Biaxial strain in the (0001) plane as a means of setting the density of Co5CuAg2 (P3m1)

Using VASP 6.6.1 with PBEsol, we determine the biaxial strain in the (0001) plane at which the density of Co5CuAg2 (P3m1) comes to 9.86 g/cm³, allowing a tolerance of 0.01 g/cm³. Runs are limited to -2.25, -1.5, -0.75 and 0 %, and no intermediate settings are available.

Starting at 0 %, we obtain 9.77 g/cm³. Physically, stretching a crystal usually lowers its density. As the value so far is too low, the next run was made with -1.5 %, which yields 9.96 g/cm³. From the last two runs, a linear estimate puts the target at roughly -0.71 %. The run at -0.75 %, the nearest available setting, gives 9.86 g/cm³. The target value is thus reached within the tolerance, and the search ends at this point.